### Choosing the biaxial strain in the (10-10) plane that gives Zn2HgTe2Se (P3m1) a target density

Let us find the biaxial strain in the (10-10) plane at which Zn2HgTe2Se (P3m1) reaches a density of 6.183 g/cm³, to within 0.020 g/cm³. We try settings one at a time, calculating each with the unnamed plane-wave code at the r2SCAN level. Keep in mind that results can be obtained for 0, +1.5, +3 and +4.5 % only, so those are the settings we can check.

Run one is at 0 % and yields 6.394 g/cm³. The current value is too high, and stretching a crystal usually lowers its density. Both together point to +1.5 % as the next setting. Running it gives 6.287 g/cm³. From the last two results, a straight line suggests about +3.0 %. So we try +3 %, the nearest available setting. The result is 6.181 g/cm³. We are done. At +3 % the result is 6.181 g/cm³, close enough to the target of 6.183 g/cm³, after three runs in total.